The question is at which thickness of a film with (11-20) faces the minimum direct gap of HgZnTe2 (R3m) reaches 0.81 eV, within 0.05 eV. I answered it with PBEsol+D3(BJ) calculations in GPAW. The geometries come from an earlier relaxation with PBE. That is not the method behind the values here. The runs are limited to 4.5, 6.8, 9 and 11.3 Å.

The first run, at 6.8 Å, gives 1.08 eV. The value is above the target. With a single run the direction is unclear, so I tried 4.5 Å. That gives 1.84 eV. The result moved away from the target. The next run, at 11.3 Å on the other side, gives 0.83 eV. That is close enough to the target of 0.81 eV, and I stopped there.